# Which of the crystals that contain zinc has the wanted formation energy

Using PBE in the unnamed code, we calculate the formation energy of candidates from a set of 17 crystals that contain zinc, one at a time, until one lies within 0.060 eV/atom of -0.255 eV/atom.

We start from the mean nearest-neighbour distance of each candidate, which earlier calculations provide. The table shows the values.

| candidate | mean nearest-neighbour distance (Å) |
|---|---|
| Ba4ZnCd3Se4O4 (Pm) | 2.3893 |
| ZnHg2Pb3Te6 (P3m1) | 2.9131 |
| Zn2Al3InO8 (Cm) | 1.9285 |
| MnZn2Te3 (Imm2) | 2.6823 |
| ZnSnN2 (Pna2_1) | 2.0712 |
| ZnGeO3 (Cm) | 1.8513 |
| Mg2ZnCd3Se2S4 (P3m1) | 2.5024 |
| MgZnCdHgSe4 (Aem2) | 2.5572 |
| Zn3HgTe2SeS (Cm) | 2.5150 |
| ZnTe (zinc blende) | 2.6756 |
| MgZn2As2P4 (P-42m) | 2.4931 |
| ZnIn2SnO6 (P-6m2) | 2.0660 |
| Zn2SiGeN4 (P2_1) | 1.8370 |
| Mg2ZnCdTe4 (Pm) | 2.7557 |
| ZnCoSn8 (C222) | 2.7253 |
| Na2Zn (I4/mcm) | 3.0497 |
| ZnCdGeSnO6 (R3) | 1.9527 |

Earlier results for crystals that contain zinc show that those with a larger mean nearest-neighbour distance mostly have a higher formation energy. We use this to guide the choice.

1. The search begins with Na2Zn. Its formation energy is 0.028 eV/atom.
2. We are above the target. The next crystal, ZnHg2Pb3Te6, has a smaller mean nearest-neighbour distance (2.9131 Å) and gives -0.225 eV/atom.

This is the crystal we were looking for, so the search stops here.